At what biaxial strain in the (0001) plane does the minimum direct gap of In8TeSe6S (R3m) reach 0.68 eV, to within 0.03 eV? We answer this with calculations using PBE+D3(BJ) in the unnamed code. The runs are restricted to -3, -2, -1 and 0 %, and no other settings can be used.

At 0 %, the first calculation gives 0.34 eV.

At the extreme setting the value is too low. With no setting further out to try, the search has to continue on the opposite side, and -2 % is the next candidate. Its result is 0.69 eV.

This result is close enough to the target, so no further runs are needed.

An interpolation between the runs suggests that the value would be exactly 0.68 eV at roughly -1.94 %.